# Films that contain boron: a search by density of states near the Fermi level

We look for a crystal with a density of states near the Fermi level of 0.12 states/eV per atom, allowing 0.03 states/eV per atom. There are 11 candidates, all films that contain boron. The calculations use PBE in Quantum ESPRESSO, one candidate at a time. Each candidate has a known mean nearest-neighbour distance from earlier calculations. See the table.

```
candidate     crystal structure                    film  mean nearest-neighbour distance (Å)
V3B2(100)                P4/mbm                   5.7 Å                               2.0250
V2B3(001)                  Cmcm                   6.0 Å                               1.9222
V2NiB3(001)                   –  9 Å, Ni at the surface                               1.9470
YNi2B2C(100)             I4/mmm                   3.5 Å                               1.8077
YB12(001)                 Fm-3m                  11.2 Å                               1.7661
FeCoB(010)                 Ima2                   7.6 Å                               2.0315
NiB(001)                   Cmcm                  10.4 Å                               1.9388
B3AsN2(100)                C2/m                  16.2 Å                               1.5878
B3PN2(010)                   Cm                   5.3 Å                               1.4644
MoB4(110)                  Immm                   5.1 Å                               1.8062
Mn3BP2(001)                   –   9 Å, B at the surface                               2.1627
```

Earlier results for films that contain boron help here. In these, the density of states near the Fermi level is mostly higher when the mean nearest-neighbour distance is larger.

The calculation for Mn3BP2(001) comes first. It gives a density of states near the Fermi level of 0.77 states/eV per atom. That is too high. So a crystal with a smaller mean nearest-neighbour distance is next: MoB4(110), with 1.8062 Å. It gives 0.40 states/eV per atom. A straight line through the last two results puts the target at a mean nearest-neighbour distance of about 1.5364 Å. Of those left, B3AsN2(100) comes nearest, with 1.5878 Å. It gives 0.13 states/eV per atom. The result meets 0.12 states/eV per atom. This is the crystal we sought, found after three runs.